Searching crystals of space group P4/mmm that contain nickel for a wanted elastic constant C33

I am searching 16 crystals of space group P4/mmm that contain nickel for an elastic constant C33 of 185.69 GPa, within 6.00 GPa, calculating one candidate at a time with PBEsol in the unnamed code. Here is the volume per atom of each candidate, as known from earlier work:

```
candidate	volume per atom (Å³)
NbAl5Ni4	12.624
In2CoNi	14.772
FeNi6Pt	11.150
Mn4Co3Ni	11.291
GaNi5P	11.169
NiRuSi4	13.869
NbAl3Ni2	13.231
Al2NiRu	12.522
TaAl3Ni2	13.215
NiCu2Pt	12.080
Ti5Ni3	13.915
NiAu2Sn	16.408
ZnNiAg2	14.180
Al2NiRh	12.471
Al4Ni3Ag	12.715
GaNi5As	11.790
```

I go by a trend among crystals of space group P4/mmm that contain nickel: a larger volume per atom usually comes with a lower elastic constant C33.

The first candidate is Al2NiRu, and its elastic constant C33 comes out as 336.28 GPa.

To bring the value down I chose NiAu2Sn, whose volume per atom of 16.408 Å³ is larger. Its result is 176.42 GPa.

That is too low, so next is a crystal with a smaller volume per atom: In2CoNi, at 14.772 Å³. It gives 188.84 GPa.

That matches 185.69 GPa within tolerance, so I have my crystal.